## Tuning the mean nearest-neighbour distance of WMoSi3Ge (P4mm) through the biaxial strain in the (001) plane

We seek the biaxial strain in the (001) plane at which WMoSi3Ge (P4mm) attains a mean nearest-neighbour distance of 2.5840 Å, within 0.0007 Å, using PET-MAD-S 1.6 calculations in UPET. Calculations are, however, available only at 0, +1.2, +2.4 and +3.6 %, so the answer must be drawn from these settings alone.

We begin at 0 %, which gives 2.5917 Å.

At the extreme setting tried first, the value came out too high. This leaves only the settings on one side of it, and of these +1.2 % is the next to be tried, yielding 2.5891 Å.

Drawing a straight line through the two most recent results, one expects the target at roughly +3.6 %. At +3.6 %, the nearest available setting, the value is 2.5780 Å.

On a linear estimate, the target should be met at approximately +2.3 %. The closest setting on offer is +2.4 %, and there the result is 2.5842 Å.

The target of 2.5840 Å is reached at +2.4 %, with a value of 2.5842 Å, after four runs.